The question here is which of 14 crystals that contain tin reaches a Young's modulus of 42.26 GPa, within 3.00 GPa. Candidates are calculated one after the other with PET-MAD-S 1.6, using UPET 0.3.1.

Earlier calculations give the mean nearest-neighbour distance for every candidate, as shown in the following table.

| candidate | structure | mean nearest-neighbour distance (Å) |
|---|---|---|
| InAuSn3 | Cc | 2.8699 |
| AuSn2Pb2 | Aea2 | 2.9236 |
| Cu12Sn3Sb | Fmm2 | 2.6153 |
| LiCdPtSn | F-43m | 2.8217 |
| CuAu2Sn | P2_1/m | 2.7130 |
| ZnCdCu4Sn2S8 | C2 | 2.3347 |
| KSnBi | P6_3mc | 3.2068 |
| MoSn3S8 | R-3m | 2.4955 |
| SiGeSn2 | P3m1 | 2.5826 |
| Si4GeSn3C8 | R3m | 1.9390 |
| Mg2SnPCl3 | P4/mmm | 2.7073 |
| ZnCu2SnSe2S2 | C2 | 2.3555 |
| SiSnPb | Cm | 2.6860 |
| Au3PdSn2 | C2/m | 2.7294 |

Among crystals that contain tin, earlier results suggest that the Young's modulus mostly falls as the mean nearest-neighbour distance rises. The search uses this to choose the next candidate.

The first candidate is ZnCdCu4Sn2S8, and its Young's modulus comes out as 68.58 GPa.

Too high, so the next choice is MoSn3S8, whose mean nearest-neighbour distance is larger (2.4955 Å). The result is 62.84 GPa.

A linear estimate from the last two results places the target near a mean nearest-neighbour distance of 3.0720 Å. The closest remaining candidate is KSnBi, at 3.2068 Å. It gives 31.47 GPa.

By a linear estimate from the last two results, the target corresponds to a mean nearest-neighbour distance near 2.9621 Å. The closest remaining candidate is AuSn2Pb2 (2.9236 Å), which yields 24.55 GPa.

Contrary to the rule of thumb, AuSn2Pb2 moved the result away from the target. The mean nearest-neighbour distance alone does not decide the outcome, and the search goes on. To bring the result up, the search picks a crystal with a smaller mean nearest-neighbour distance: InAuSn3 (2.8699 Å). It gives 44.81 GPa.

This crystal meets the target of 42.26 GPa, which ends the search.